**InAs (zinc blende): adjusting strain along [001] under uniaxial stress to reach a chosen volume per atom**

Using r2SCANh in VASP, we look for the strain along [001] under uniaxial stress at which the volume per atom of InAs (zinc blende) comes to 27.984 Å³, with a tolerance of 0.020 Å³. We can only run the calculations at -2.4, -1.2, 0, +1.2 and +2.4 %.

We start at 0 % and obtain 28.155 Å³. So far the result is too high. We know that stretching a crystal usually gives it more volume. This points to -2.4 %, which yields 27.983 Å³. The search stops here, with two runs in total, because this value matches 27.984 Å³ closely enough.